Finding the pressure at which MgScSe2I (I-4m2) attains a chosen volume per atom

Using PBEsol in GPAW 26.7.0, I searched for the pressure at which the calculated volume per atom of MgScSe2I (I-4m2) equals 27.82 Å³ to within 0.20 Å³. Calculations can be carried out only at the following settings: 0, 1.5, 3, 4.5 and 6 GPa.

The initial calculation at 6 GPa resulted in 25.75 Å³. Given that pressure lowers the volume per atom, and that the value so far was too low, the appropriate next setting was 4.5 GPa. At this setting I found 26.39 Å³. A straight line through the last two runs reaches the target at about 1.1 GPa. The nearest available setting is 1.5 GPa, which gave 27.95 Å³. This lies within the tolerance around the target of 27.82 Å³, so I ended the search after three runs.